**TiNiSi4 (P2/c): finding the pressure that gives a chosen lattice parameter c**

For TiNiSi4 (P2/c) I wanted the pressure at which the lattice parameter c reaches 5.9281 Å, within 0.0050 Å. I searched for it with PBEsol calculations in VASP 6.6.1. The available settings are 0, 2.5, 5 and 10 GPa. No runs are possible between or beyond these values.

At 5 GPa, the first run gave 5.9668 Å. The value so far is too high. Since pressure usually shortens the lattice parameters, I moved to 10 GPa, which gave 5.9305 Å. Since this lies within the tolerance, no further runs were needed. The search took two runs in total.